At what share of P replaced by Te is the lattice parameter a of Au2P3 (C2/m) equal to 5.857 Å, within 0.003 Å? We settle this with PBEsol calculations in VASP 6.6.1. Keep in mind that the runs are limited to 0, 5.56, 8.33 and 16.67 %.

At 5.56 %, the first result is 5.851 Å. The value is too low, and one run alone does not show the direction, so we add a run at 8.33 %. Result: 5.858 Å.

That meets the target, so we stop after two runs. If we interpolate between the runs, the value hits 5.857 Å exactly at roughly 7.93 %.